## Screening films that contain tantalum by density of states near the Fermi level

The task is to find which of 12 films that contain tantalum has a density of states near the Fermi level of 0.458 states/eV per atom, to within 0.020 states/eV per atom. Calculations with r2SCAN in the unnamed plane-wave code give the density of states near the Fermi level of one candidate at a time. Previous calculations fix the mean nearest-neighbour distance of every candidate. The table below gathers these results.

| candidate | crystal structure | film | mean nearest-neighbour distance (Å) |
|---|---|---|---|
| TaWC(11-20) | P3m1 | 7.7 Å | 2.096 |
| HfTa2NbC4(010) | C2/m | 7.9 Å | 2.151 |
| Zr2TaGe2(101) | P4/mbm | 9.9 Å | 2.655 |
| TaNb2CN2(010) | Imm2 | 4.4 Å | 2.126 |
| Ti2TaBi(110) | – | 12 Å, Bi at the surface | 2.799 |
| Zr2TaN3(10-10) | – | 8 Å, Ta at the surface | 2.187 |
| Ta8Co(110) | I4/mmm | 6.8 Å | 2.723 |
| TiTaSi2Ge2(100) | C2 | 10.6 Å | 2.561 |
| TaNbRu2(110) | P4/mmm | 6.4 Å | 2.651 |
| TaNb3Ru4(010) | – | 12 Å, Nb at the surface | 2.629 |
| Ta2NbO6(10-10) | P-3m1 | 6.3 Å | 1.946 |
| TiTaCN(11-20) | R3m | 7.7 Å | 2.071 |

Among films that contain tantalum, a larger mean nearest-neighbour distance mostly goes with a higher density of states near the Fermi level, as earlier results show. The search uses this to pick candidates. The first candidate is Ta8Co(110), and its density of states near the Fermi level is 1.117 states/eV per atom. Too high, so we pick a crystal with a smaller mean nearest-neighbour distance. The choice is TiTaCN(11-20), at 2.071 Å, which gives 0.379 states/eV per atom. The last two results, joined by a straight line, reach the target at a mean nearest-neighbour distance of about 2.141 Å. Next comes HfTa2NbC4(010), the closest left at 2.151 Å, which gives 0.330 states/eV per atom. Against expectation, HfTa2NbC4(010) lands further from the target. The mean nearest-neighbour distance alone does not govern the result, so we keep searching. Since the value is too low, the search moves to Zr2TaN3(10-10), whose mean nearest-neighbour distance is larger at 2.187 Å. Its result is 0.241 states/eV per atom. The result for Zr2TaN3(10-10) runs against the rule of thumb and moves away from the target. Since the mean nearest-neighbour distance is not the whole story, the search carries on. Since the value is too low, the search moves to TiTaSi2Ge2(100), whose mean nearest-neighbour distance is larger at 2.561 Å. Its result is 0.453 states/eV per atom. This crystal fits the target of 0.458 states/eV per atom, and the search concludes after five runs in total.